Runs with PBE in Quantum ESPRESSO are to find the strain along [1-100] under uniaxial stress at which the band gap of Al2AsP (R3m) is 1.260 eV, within 0.008 eV. All structures had been relaxed with PBEsol before these calculations. Only -1.5, -1, -0.5 and 0 % are available as settings.

First run at 0 %: 1.371 eV. Since the first run already sat at an end of the range and came out too high, the search can only move the other way. −1 % gives 1.259 eV. The target of 1.260 eV is met within tolerance, so the search stops here.